I want to find the share of Pb replaced by Sn at which La4Pb3 (I-43d) has a longitudinal speed of sound of 3.133 km/s, within 0.020 km/s. For this, I run MACE-MPA-0 calculations in MACE. My calculations are restricted to the settings 16.7, 66.7, 83.3 and 100 %, so I cannot evaluate any value in between.

My first calculation is at 66.7 %, with a result of 3.094 km/s.

With the value below the target and only one run done, I probe at 100 %. The result is 3.268 km/s.

The target lies between the results at 66.7 % and 100 %, so I run at 83.3 %, which lies between them. It gives 3.178 km/s.

Between 66.7 % and 83.3 % there is no further setting to try, and the target of 3.133 km/s falls between their results. Neither is within the tolerance. Closest: 66.7 %, giving 3.094 km/s. Linear estimate for the target: about 74 %.